The task is to find the pressure at which ZrPtGe (half-Heusler) has a band gap of 1.29 eV, allowing a deviation of 0.01 eV. To do so, we perform calculations with PBEsol in Elk. In the present case, a calculation can be run at 0, 3, 6 and 12 GPa only.

A first calculation is made at 6 GPa. The result is 1.31 eV. This is too high. Since a single run does not tell us in which direction to go, we make a second run at 3 GPa, which gives 1.28 eV. This is within the tolerance of the target, so the search ends here after two runs. Interpolation between the runs places the exact value of 1.29 eV at about 4.00 GPa.